Matching a set ionisation energy within a group of films that contain aluminium

Among 10 films that contain aluminium, one with an ionisation energy of 6.99 eV (tolerance 0.08 eV) is sought. Each candidate is calculated in turn with TPSS in VASP. Before these calculations, the structures were relaxed using PBEsol. Earlier calculations give the band gap of each candidate:

```
candidate          crystal structure    film  band gap (eV)
AlSb(110)                zinc blende   4.4 Å          1.475
AlPO4(100)                       I-4  10.1 Å          4.277
AlGaIn3As5(11-20)                R3m   4.2 Å          1.704
Al3AsP2(11-20)                  P3m1   9.8 Å          0.938
GaAlP2(11-20)                   P3m1   5.8 Å          1.207
Ga3AlAs4(11-20)                 P3m1  10.0 Å          1.318
AlCoO3(0001)                     R-3   8.6 Å          1.643
Sc2AlN3(100)                  Cmc2_1  16.0 Å          1.026
Al2O3(11-20)                    R-3c   9.5 Å          3.531
Al2PN(11-20)                     R3m   6.9 Å          1.547
```

The choice is guided by earlier results for films that contain aluminium: a larger band gap mostly means a higher ionisation energy. For AlSb(110), tried first, the ionisation energy comes out at 5.17 eV. Too low, hence AlGaIn3As5(11-20), with band gap 1.704 eV, which is larger. It gives 5.24 eV. Too low. Next is Al2O3(11-20), whose band gap is larger (3.531 eV). Result: 6.96 eV. The answer is Al2O3(11-20), at 6.96 eV, found in three runs.